Among 9 films that contain nitrogen, one with an electron affinity of 2.7 eV, within 0.1 eV, is sought. Calculations use PBE0@PBE in GPAW 26.7.0, one candidate per run. All structures had been relaxed with PBEsol before these calculations. The candidates and their band gaps, from earlier calculations:

```json
[
  {"candidate": "SiGeN2O(100)", "crystal structure": "P2_1", "film": "19.2 Å", "band gap (eV)": 5.2},
  {"candidate": "Ga5In2N7(110)", "crystal structure": "–", "film": "11 Å, In at the surface", "band gap (eV)": 1.9},
  {"candidate": "AlBN2(100)", "crystal structure": "Pmn2_1", "film": "12.7 Å", "band gap (eV)": 4.7},
  {"candidate": "Ga5B2N7(110)", "crystal structure": "–", "film": "11 Å, B at the surface", "band gap (eV)": 3.3},
  {"candidate": "BN(110)", "crystal structure": "zinc blende", "film": "5.1 Å", "band gap (eV)": 4.7},
  {"candidate": "GaPN2O(010)", "crystal structure": "Cm", "film": "13.2 Å", "band gap (eV)": 5.2},
  {"candidate": "CsCSN(100)", "crystal structure": "Pnma", "film": "4.0 Å", "band gap (eV)": 6.0},
  {"candidate": "MgGeN2(010)", "crystal structure": "Pna2_1", "film": "6.6 Å", "band gap (eV)": 4.0},
  {"candidate": "GaInN2(010)", "crystal structure": "Cm", "film": "6.7 Å", "band gap (eV)": 2.5}
]
```

Among films that contain nitrogen, a larger band gap has mostly gone with a smaller electron affinity in earlier results. The search uses this to choose candidates.

Starting with GaInN2(010), the calculated electron affinity is 4.1 eV. The result is above target. Next is AlBN2(100), with a larger band gap of 4.7 eV, giving 1.6 eV. The last two results, joined by a straight line, point to a band gap of about 3.7 eV. Next is MgGeN2(010) (4.0 eV): 2.7 eV. With this result inside the tolerance, this crystal is the answer. The search ends.